We seek the biaxial strain in the (001) plane at which Ti2TaNbRu4 (P4/mmm) attains a volume per atom of 14.93 Å³, within 0.01 Å³, using PBEsol calculations in VASP 6.6.1. Calculations are, however, available only at 0, +0.8, +1.6 and +2.4 %, so the answer must be drawn from these settings alone.

The calculation at +2.4 % returns 15.01 Å³. Because stretching a crystal usually gives it more volume, a value that is too high indicates which side of the range to explore. The next run, at +1.6 %, yields 14.93 Å³. This falls within the tolerance, and the search concludes after two runs.